A crystal with an elastic constant C12 of 106 GPa within 4 GPa is sought among 12 crystals of space group P-3m1. The calculations, performed one candidate at a time, employ SevenNet-l3i5 in SevenNet 0.13.0. Earlier calculations provide the mean nearest-neighbour distance for every candidate, as summarised in the following table.

| candidate | mean nearest-neighbour distance (Å) |
|---|---|
| Ag3Bi2SbTe6 | 3.06 |
| BaSr2O3 | 2.65 |
| Fe3Co2Ni | 2.40 |
| Sc2GaInS6 | 2.54 |
| MnNiP2 | 2.32 |
| Hf4Al2CN | 2.43 |
| CrCoTe2 | 2.70 |
| Cr3NiAs4 | 2.49 |
| FeCo2Si6 | 2.31 |
| YScAl2O6 | 1.93 |
| AlGaAu2O4 | 2.02 |
| Mg6SeSO4 | 2.29 |

Among crystals of space group P-3m1, previous calculations indicate that a larger mean nearest-neighbour distance generally accompanies a lower elastic constant C12, and the selection is made accordingly. Calculation of the elastic constant C12 of BaSr2O3, the first candidate, gives 47 GPa. The value lies below the target. The next candidate, Mg6SeSO4, has a smaller mean nearest-neighbour distance of 2.29 Å and gives 111 GPa. From a straight line through the last two results, a mean nearest-neighbour distance of about 2.32 Å is expected to meet the target. The remaining candidate nearest to this is MnNiP2, at 2.32 Å, giving 135 GPa. For MnNiP2, the value departed from the target against expectation, so the mean nearest-neighbour distance alone does not determine the outcome. The search proceeds nonetheless. With the result too high, Sc2GaInS6 is selected for its larger mean nearest-neighbour distance (2.54 Å). Its calculated value is 91 GPa. A linear estimate from the two most recent results suggests a mean nearest-neighbour distance of approximately 2.46 Å. The nearest remaining candidate is Hf4Al2CN, with 2.43 Å, which yields 105 GPa. Its result meets the target of 106 GPa, so this is the crystal that was looked for.